This brief records a search among 12 crystals that contain scandium for a minimum direct gap of 1.319 eV (tolerance 0.100 eV). Each candidate is calculated in turn with VASP at the PBE level.

Earlier calculations provide the mean nearest-neighbour distance for every candidate, as given in the following table.

```
candidate,structure,mean nearest-neighbour distance (Å)
ScAuC,P6_3mc,2.3398
Sr2ScTaO6,P4/mmm,2.1500
YScGa4N6,Cm,2.0043
ScIn2N3,P-3m1,2.3097
ScAlO3,R-3,1.9282
NaScF4,R-3m,2.1506
YScO3,P2/m,2.1503
YSc3InN5,R3m,2.2984
MgSc2N2F2,F-43m,2.0596
Sc2GaN3,Immm,2.1927
ScAlIn2N4,P-42m,2.0182
Sc2AlInN4,C2/m,2.1760
```

For crystals that contain scandium, previous results indicate that the minimum direct gap is mostly smaller where the mean nearest-neighbour distance is larger. The choice of candidates is guided accordingly. Sc2GaN3 is calculated first. Its minimum direct gap is 1.710 eV. The result is too high, so a crystal with a larger mean nearest-neighbour distance is taken next: YSc3InN5, with a mean nearest-neighbour distance of 2.2984 Å. It gives 1.350 eV. This crystal therefore meets the requirement, and the search concludes after two runs.